Here the aim was a substitution energy of 5.50 eV, within 0.20 eV, among 14 point defects in crystals that contain tantalum. Each candidate was calculated in turn at the rev-vdW-DF2 level in VASP 6.6.1.

Values of the change in volume per atom from earlier calculations are available for all candidates and are collected in the table below.

| candidate | crystal structure | defect | change in volume (%) |
|---|---|---|---|
| TaWTe3Se | P3m1 | In-doped, cell of 24 atoms | 3.599 |
| TaWTeS3 | P3m1 | Sb-doped, cell of 24 atoms | 3.155 |
| Ta2CuS4 | P3m1 | C-doped, cell of 28 atoms | -0.979 |
| TaW3S8 | Pmm2 | Bi-doped, cell of 24 atoms | 5.256 |
| HfTaSnSe6 | P3m1 | Al-doped, cell of 36 atoms | -1.654 |
| ZrTaTe4 | P-3m1 | Nb-doped, cell of 24 atoms | -0.281 |
| TaMoSe4 | P-6m2 | In-doped, cell of 24 atoms | 3.268 |
| TaSnSe2S2 | Pm | P-doped, cell of 24 atoms | -0.628 |
| TaPtSe4 | P-3m1 | I-doped, cell of 24 atoms | 2.133 |
| TaMoSe3S | P3m1 | Br-doped, cell of 24 atoms | 0.298 |
| TaWTe2Se2 | P3m1 | Br-doped, +2% biaxial strain in the (0001) plane, cell of 24 atoms | 0.275 |
| TaSnSeS3 | Pm | Ga-doped, cell of 24 atoms | -1.837 |
| TaMoSe2S2 | P-6m2 | Cl-doped, cell of 24 atoms | 0.425 |
| TaWMo2Se8 | P-6m2 | Bi-doped, cell of 36 atoms | 3.065 |

In earlier results for point defects in crystals that contain tantalum, those with a larger change in volume per atom were mostly found to have a higher substitution energy, and the candidates were selected accordingly.

1. The first candidate, Sb-doped TaWTeS3, gives a substitution energy of 4.22 eV.
2. Next, In-doped TaWTe3Se was chosen for its larger change in volume per atom of 3.599 %, since the previous value was too low. It yields 2.22 eV.
3. Against the expected trend, In-doped TaWTe3Se moved the result further from the target. Since the change in volume per atom does not account for everything, we continued. Being too low, the value calls for a larger change in volume per atom. For Bi-doped TaW3S8, with 5.256 %, the result is 5.61 eV.

Since its value matches the target of 5.50 eV within the tolerance, this crystal is the one that was looked for.